Search over biaxial strain in the (10-10) plane for a target strain normal to the plane in BaZnCO3F2 (P6_3/m)

The task was to find the biaxial strain in the (10-10) plane at which the strain normal to the plane of BaZnCO3F2 (P6_3/m) reached 2.61 %, within 0.20 %. This was determined with PBEsol calculations in Quantum ESPRESSO 7.5. Only the settings -3, -1.5, +1.5 and +3 % were available for runs.

The first run, at +1.5 %, gave −1.10 %. Because a crystal that is stretched in a plane usually gets thinner across it, and because the value so far was too low, the search continued with −3 %. This run gave 2.68 %. At −3 %, the value of 2.68 % was within tolerance, and the search ended after two runs.